Exercise: at which biaxial strain in the (001) plane does the mean nearest-neighbour distance of TaNbSe8 (P422) reach 2.6829 Å, within 0.0020 Å? Calculations with PBE in SIESTA 5.4.2 answer this. The search is restricted to 0, +0.8, +1.6 and +2.4 %, since no other settings can be run.

Run 1, at 0 %, gives 2.6499 Å.
So far the result is too low, and stretching a crystal usually moves its atoms apart. This points to +1.6 %, which gives 2.6819 Å.
This lies within the tolerance, so the search ends after two runs.